Target: a minimum direct gap of 1.500 eV for SiGe2Sn3N8 (Pm), within 0.003 eV. To get there, the biaxial strain in the (001) plane is changed and each run is calculated in VASP with r2SCAN. Calculations are limited to -2, -1, 0, +1 and +2 %.

The first setting tried is 0 %, which gives 1.474 eV. Too low so far, and one run does not show which way to go. A second run at −2 % gives 1.510 eV.

The last two runs, joined by a straight line, put the target near −1.4 %. Next is −1 %, the nearest available, with 1.502 eV. That is within the tolerance of the target, so the search stops here.

For reference, here is the full list of runs so far, oldest first.

```
strain (%)  minimum direct gap (eV)
0                             1.474
−2                            1.510
−1                            1.502
```